To find the biaxial strain in the (100) plane at which the band gap of Mg3BN3 (P4/mmm) comes to 6.125 eV, give or take 0.005 eV, I did a series of M11 runs in VASP. I used structures that had already been relaxed with HSE06. The only settings available for runs are -0.75, 0, +0.75 and +1.5 %.

The first run, at 0 %, gives 6.221 eV.

That is too high, and one run does not show which way to go, so I tried +1.5 %. It gives 6.231 eV.

This went the wrong way, and the next run is at -0.75 % instead, with 6.122 eV.

That is close enough to 6.125 eV, so I ended the search here.

For exactly 6.125 eV, interpolation between the runs gives about -0.727 %.